# A search of crystals of space group Cm that contain phosphorus for a given formation energy

The task is to find a crystal with a formation energy of −0.3916 eV/atom, within 0.0200 eV/atom, among 16 crystals of space group Cm that contain phosphorus. The formation energy of each candidate is computed separately with LDA in CP2K 2026.2. From earlier calculations, the candidates have the following volume per atom:

\begin{tabular}{lr}
\hline
candidate & volume per atom (Å³) \\
\hline
Al5GaSb2P4 & 22.45 \\
Cd2Si2P3I3 & 23.75 \\
Ga3BP3N & 15.38 \\
B3AsP2 & 11.92 \\
GaIn5As3P3 & 25.30 \\
Al2Ga4As3P3 & 21.00 \\
Ti2As3P2Cl3 & 19.76 \\
Al5GaP4N2 & 16.21 \\
Ga7As2P3N2 & 17.52 \\
Al4As3P & 21.72 \\
Al2B3PN4 & 10.71 \\
Al5InAs2P4 & 21.51 \\
AlGa2In3P6 & 22.24 \\
Al3Ga2As2P3 & 20.83 \\
Al6AsP5 & 20.37 \\
AlB5P2N4 & 10.86 \\
\hline
\end{tabular}

For crystals of space group Cm that contain phosphorus, earlier results indicate that the formation energy is mostly higher where the volume per atom is larger. The choice of candidates follows this trend.

1. For Al2Ga4As3P3, the first candidate, the calculation gives −0.4255 eV/atom.
2. The result is below target, so a larger volume per atom is called for. Al5InAs2P4 has 21.51 Å³ and comes out at −0.5058 eV/atom.
3. Contrary to the expected trend, Al5InAs2P4 lies further from the target. The volume per atom alone does not decide the outcome, and we proceed. We are below the target and move to Cd2Si2P3I3, whose volume per atom of 23.75 Å³ is larger. This gives −0.2022 eV/atom.
4. Linear estimate from the last two points: a volume per atom of about 22.35 Å³. The closest remaining candidate is Al5GaSb2P4, at 22.45 Å³, which gives −0.4052 eV/atom.

The search therefore ends with this crystal.